### A search among crystals that contain mercury for a given minimum direct gap

Calculations with rSCAN in VASP 6.6.1, one candidate at a time, are to find which of 14 crystals that contain mercury has a minimum direct gap of 0.703 eV within 0.030 eV. The calculations start from structures relaxed earlier with r2SCAN.

Already known for each candidate is the mean atomic mass, listed as follows.

<table>
<tr><th>candidate</th><th>structure</th><th>mean atomic mass (u)</th></tr>
<tr><td>KHgSe</td><td>C2/m</td><td>106.22</td></tr>
<tr><td>Cd5HgSeS5</td><td>P31m</td><td>83.49</td></tr>
<tr><td>Zn5HgSe6</td><td>Pm</td><td>83.44</td></tr>
<tr><td>Zn5HgS6</td><td>Pm</td><td>59.99</td></tr>
<tr><td>HgCdTe2</td><td>P3m1</td><td>142.05</td></tr>
<tr><td>CaCdHg6S8</td><td>P-42m</td><td>100.78</td></tr>
<tr><td>Zn2CdHgS4</td><td>R3m</td><td>71.50</td></tr>
<tr><td>ZnCd3HgTe4Se</td><td>C222</td><td>119.26</td></tr>
<tr><td>Zn2HgTe2Se</td><td>P3m1</td><td>110.92</td></tr>
<tr><td>MgCd2Hg3S6</td><td>P3m1</td><td>86.94</td></tr>
<tr><td>Zn2CdHgTe4</td><td>R3m</td><td>119.27</td></tr>
<tr><td>Zn2CdHgSe4</td><td>R3m</td><td>94.96</td></tr>
<tr><td>Mg5Hg3SeS7</td><td>P3m1</td><td>64.17</td></tr>
<tr><td>Zn5HgTe6</td><td>Pm</td><td>107.76</td></tr>
</table>

For crystals that contain mercury, earlier results show that a higher mean atomic mass mostly goes with a smaller minimum direct gap, and this guides the choice.

First, Zn5HgSe6 is calculated, giving 1.103 eV. Too high. Moving to a higher mean atomic mass, the next candidate is KHgSe (106.22 u), which gives 1.018 eV. Since the result lies above the target, the next candidate should have a higher mean atomic mass. The choice is Zn2CdHgTe4 (119.27 u), giving 0.616 eV. A straight line through the last two results puts the target at a mean atomic mass of about 116.45 u. Of the crystals left, ZnCd3HgTe4Se comes nearest, at 119.26 u, and gives 0.710 eV. This crystal matches the target, and the search ends here.